At which biaxial strain in the (0001) plane does the strain normal to the plane of MgZn2Cd3Te6 (P3m1) reach 1.424 %, within 0.100 %? We answer this with calculations using SevenNet-l3i5+D3(BJ) in SevenNet 0.13.0. We can only run the calculations at the following settings: -2, -1, +1 and +2 %. Values in between are not available.

The first run, at -1 %, gives 0.732 %. Our result is too low, so we need to move the setting. We know that a crystal that is stretched in a plane usually gets thinner across it. That points us to -2 %, which gives 1.469 %.

Good, that lies within the tolerance of the target value. The search ends here. An interpolation between the runs puts the exact value of 1.424 % at about -1.94 %.